At which pressure does the density of CuAsBr4 (C2/m) reach 4.954 g/cm³, within 0.020 g/cm³? To answer this, calculations with MACE-MPA-0+D3(BJ) in MACE are run at several settings. A run is possible at each of 0, 0.5, 1 and 1.5 GPa, and these are the only settings we can use.

The first run, at 1 GPa, gives 5.074 g/cm³. The result up to this point is too high. It is known that pressure raises the density, so the setting has to be shifted accordingly, and with 0 GPa the calculation gives 4.792 g/cm³. If the last two results are joined by a straight line, the target falls at about 0.57 GPa. The closest setting on offer is 0.5 GPa, which gives 4.965 g/cm³. That is within the tolerance around the target of 4.954 g/cm³, which brings the search to an end.